Target: an electron affinity of 3.002 eV for TiSiC2 (P3m1), within 0.020 eV. Calculations with HSE06 in VASP search over thickness of a film with (11-20) faces. Structures were relaxed beforehand with PBEsol. Only the settings 4.9, 6.5, 8.1 and 9.7 Å are available for runs.

Run one: 9.7 Å, with 2.907 eV.
The first run used the extreme setting and gave a value that is too low, so only settings on one side remain. The next is 8.1 Å, which gives 2.948 eV.
Not far enough yet. Continuing to 6.5 Å gives 3.005 eV.
This is within tolerance of the target, 3.002 eV, and the search ends after three runs.

Every run described, listed in order:

```
thickness (Å)  electron affinity (eV)
9.7                             2.907
8.1                             2.948
6.5                             3.005
```